**Finding the pressure at which CaF2 (fluorite) reaches a given mean nearest-neighbour distance**

The mean nearest-neighbour distance of CaF2 (fluorite) should reach 2.247 Å, within 0.005 Å. The pressure needed for this is found from PBEsol calculations in VASP 6.6.1. Calculations are available only at the following settings: 0, 4, 8 and 16 GPa.

At 8 GPa, the first run yields 2.290 Å. It is known that pressure usually brings the atoms closer together. As the value is too high, the search moves to 16 GPa and obtains 2.247 Å. The target of 2.247 Å is thus met within the tolerance, and the search stops here.